Search for a chosen minimum direct gap among crystals that contain oxygen

The search looks among 12 crystals that contain oxygen for one with a minimum direct gap of 7.3 eV, within 0.2 eV. Each candidate is calculated in turn with GLLB-SC in GPAW 26.7.0. The calculations used structures relaxed beforehand with PBE.

For all candidates, the mean atomic mass is known in advance. The values are as follows.

```
candidate          mean atomic mass (u)
KSrHfBiO6 (F-43m)                  61.0
ZrHf2TiO8 (Cm)                     52.0
ZrHfTi2O8 (I-4)                    41.1
HfSiO4 (I4_1/a)                    45.1
Zn3CdO4 (Amm2)                     46.6
Al3GaO6 (R3)                       24.7
NaMgBO3 (C2/c)                     17.7
Li2GeTeO6 (R3)                     31.0
Si2GeO6 (C2)                       25.0
Ba2TeO (P3m1)                     104.6
YAl2GaO6 (R32)                     30.9
LiNbO3 (R-3c)                      29.6
```

The search was guided by earlier results for crystals that contain oxygen. In these, the minimum direct gap is mostly smaller where the mean atomic mass is higher. The first candidate is ZrHf2TiO8. Its minimum direct gap is 4.0 eV. The result is too low. The next crystal, NaMgBO3, has a lower mean atomic mass of 17.7 u. It yields 7.3 eV. The crystal meets the condition. The search took two runs.